Suppose we need a crystal with a maximum lasting d-shell moment of 0.55 μB, within 0.02 μB, and we have 9 crystals that contain nickel to choose from. The maximum lasting d-shell moment is calculated with PBEsol+DMFT in w2dynamics 1.1.5 on the bands of Quantum ESPRESSO 7.5, one candidate at a time. The structures used here were not relaxed with the same method but had been relaxed beforehand with r2SCAN. The DMFT results are for the paramagnetic state at 600 K. The maximum instantaneous d-shell moment of each candidate is already known from earlier calculations, and the table below lists it.

```json
[
  {"candidate": "LaNiO3", "structure": "R-3c", "max. instantaneous moment of a d shell (μB)": 1.3},
  {"candidate": "Co3NiSi3Ge", "structure": "R3", "max. instantaneous moment of a d shell (μB)": 1.3},
  {"candidate": "Ni2Si3Ge", "structure": "Pn-3m", "max. instantaneous moment of a d shell (μB)": 1.0},
  {"candidate": "Ta2NiO6", "structure": "P4_2/mnm", "max. instantaneous moment of a d shell (μB)": 1.9},
  {"candidate": "Ta2Al3Ni", "structure": "P6_3/mmc", "max. instantaneous moment of a d shell (μB)": 1.0},
  {"candidate": "AlNi", "structure": "R-3m", "max. instantaneous moment of a d shell (μB)": 1.0},
  {"candidate": "Al2Ni", "structure": "I4_1/amd", "max. instantaneous moment of a d shell (μB)": 0.9},
  {"candidate": "NiPtGe", "structure": "P4/nmm", "max. instantaneous moment of a d shell (μB)": 1.0},
  {"candidate": "VMnGaNi", "structure": "F-43m", "max. instantaneous moment of a d shell (μB)": 2.0}
]
```

To choose among the candidates, we rely on earlier results for crystals that contain nickel. In those, a larger maximum instantaneous d-shell moment has mostly been accompanied by a larger maximum lasting d-shell moment.

To get started, we calculate NiPtGe and obtain 0.03 μB.

That falls short of the target, so we move to a larger maximum instantaneous d-shell moment and calculate LaNiO3 (1.3 μB). The result is 0.54 μB.

Since this result falls within the tolerance, we have found the crystal that matches 0.55 μB, after two runs.